Pressure and the maximum zone-centre phonon frequency without LO shift of HfTaC2 (P4/mmm)

We search for the pressure that brings the maximum zone-centre phonon frequency without LO shift of HfTaC2 (P4/mmm) to 662.4 cm⁻¹ within 3.0 cm⁻¹, using PBE in VASP. The setup permits calculations at 0, 5, 10, 15 and 20 GPa and at no other settings.

We start at 10 GPa and obtain 656.0 cm⁻¹. Too low. Since one point does not fix the direction, a second run at 5 GPa follows and yields 642.4 cm⁻¹. That moves away from the target, so we switch to 15 GPa on the other side and get 669.0 cm⁻¹. This search ends without a qualifying setting. The neighbouring settings 10 GPa and 15 GPa bracket the target of 662.4 cm⁻¹, and neither falls within the tolerance. The closest result belongs to 10 GPa, at 656.0 cm⁻¹. Linear interpolation between the two results gives about 12.5 GPa for the target.